At which thickness of a film with (111) faces does the band gap of BaF2 (fluorite) come to 6.043 eV, within 0.005 eV? We settle this by calculations with PBE in CP2K. Calculations are available only at the following settings: 7.2, 10.8, 14.4 and 18 Å.

At 10.8 Å, the first run gives 6.105 eV. Since the result is too high and one point says nothing about the trend, we add a run at 14.4 Å. It gives 6.137 eV. Going in the opposite direction, to 7.2 Å, gives 6.045 eV, since the last step had led away from the target. That is close enough to the target of 6.043 eV, and the search stops.